Among 10 crystals of three elements, we seek one with a transverse speed of sound of 2.22 km/s within 0.05 km/s. The calculations use MACE-MPA-0 as implemented in MACE, one candidate at a time. We list the candidates together with their known mean atomic masses.

```
candidate  structure  mean atomic mass (u)
LaAl3Ag2      P6/mmm                    73
Zn2GaNi3      P4/mmm                    63
BaLi4N2     I4_1/amd                    28
InNi3Bi        P-6m2                   100
Zn2PbS3        P-3m1                    72
Al6Ni5Cu        Cmmm                    43
VW2Si6          C2/m                    65
MgZn5O6           R3                    37
Ag12Sn3Sb       Pmm2                   111
ZnFe2Se4      spinel                    70
```

In earlier results for crystals of three elements, a higher mean atomic mass usually accompanies a lower transverse speed of sound. Candidates are chosen with this in mind.

The first candidate is MgZn5O6. Its transverse speed of sound comes out as 2.85 km/s.

This exceeds the target. The next candidate has a higher mean atomic mass. We choose Zn2GaNi3, with 63 u, which yields 2.25 km/s.

It matches 2.22 km/s within the tolerance. The search ends after two runs.